Among 8 crystals that contain hafnium we look for a crystal whose volume per atom is 18.0 Å³ to within 0.2 Å³. Each candidate is calculated separately with r2SCAN+SOC, using the unnamed code. The following table gives the known mean atomic mass of every candidate.

| candidate | structure | mean atomic mass (u) |
|---|---|---|
| HfO2 | Pbca | 70.16 |
| HfPbO3 | cubic perovskite | 86.74 |
| HfTaVN3 | P-6 | 75.40 |
| ZrHfN2 | P-6m2 | 74.43 |
| HfSnO4 | P-4m2 | 60.20 |
| HfV2 | cubic Laves | 93.46 |
| HfMo2 | cubic Laves | 123.46 |
| HfTi2MoSi4 | Pm | 60.31 |

Among crystals that contain hafnium, earlier results show a common trend: the higher the mean atomic mass, the larger the volume per atom, in most cases. This trend directs the search.

The calculation for HfO2, the first candidate, gives a volume per atom of 13.0 Å³. A candidate with a higher mean atomic mass should bring the value up. The next one is HfMo2, whose mean atomic mass is 123.46 u, and it gives 17.9 Å³. Since this value is within the tolerance of the target, the crystal is the one sought, found after two runs.